For CoNiPt2 (P3m1), a strain normal to the plane of -3.34 % is wanted, within 0.30 %. The biaxial strain in the (0001) plane that gives it is found from EAM calculations in LAMMPS 22 Jul 2025. Only the settings -3, -1.5, +1.5 and +3 % are available for runs.

A first run at -1.5 % gives 1.60 %. +1.5 % is chosen next. The reason is that the current value is too high and a crystal that is stretched in a plane usually gets thinner across it. The run at +1.5 % gives -1.63 %. From a linear estimate, the target is expected near +3.1 %. So +3 % is used, as the closest setting. The result is -3.32 %. The result is close enough to -3.34 %, and the search is complete.